**Effect of strain along [001] under uniaxial stress on the volume per atom of YSc2InN4 (P2/m)**

This search finds the strain along [001] under uniaxial stress that brings the volume per atom of YSc2InN4 (P2/m) to 12.328 Å³, with a tolerance of 0.007 Å³. All runs were done with PBEsol in SIESTA. Only the settings -1, -0.5, 0, +0.5 and +1 % can be used here, so any value in between has to be judged from these runs.

At 0 %, the result is 12.399 Å³. At this point the result is too high. It is known that stretching a crystal usually gives it more volume. Following that, the next run uses −0.5 %, and the value there is 12.367 Å³. Fitting a straight line to the last two runs gives about −1.11 %. The nearest available setting, −1 %, yields 12.333 Å³. This falls inside the tolerance, so no further runs are needed. In total the search took three runs.

The table below lists all runs described above, in the order in which they were made.

```
strain (%)  volume per atom (Å³)
0                         12.399
−0.5                      12.367
−1                        12.333
```